Our goal is a density of 5.14 g/cm³, within 0.20 g/cm³, among 16 crystals of space group I-4. We run PBE in the unnamed code on one candidate at a time. The table below lists the mean atomic mass of each candidate, which is already known.

```
candidate   mean atomic mass (u)
ZnIn2Se4                      87
Cu4SiGeO8                     34
InPS4                         46
ZnAlGaSe4                     68
Ni3P                          52
GaAuGeSe4                     94
AlGaAg2Se4                    79
Ga2CdTe4                     109
Zn2SiGeAs4                    66
Hg2GeSe4                     113
LiIn2CuSe4                    77
ZnHgSiSe4                     87
CrAsO4                        32
ZrTiSi2O8                     27
Pt3P                         154
Li2CdSiSe4                    59
```

Among crystals of space group I-4, a higher mean atomic mass mostly goes with a higher density, according to earlier results. That helps us decide which candidate to try.

The search begins with Ga2CdTe4. Its density is 5.37 g/cm³.

We are above the target. The next crystal, GaAuGeSe4, has a lower mean atomic mass (94 u) and gives 6.00 g/cm³.

The result for GaAuGeSe4 breaks the rule of thumb, a reminder that the mean atomic mass is not the only factor. The search continues. To bring the result down, we choose ZnIn2Se4, whose mean atomic mass of 87 u is lower. Its result is 5.11 g/cm³.

With this result, the crystal we were after has been found.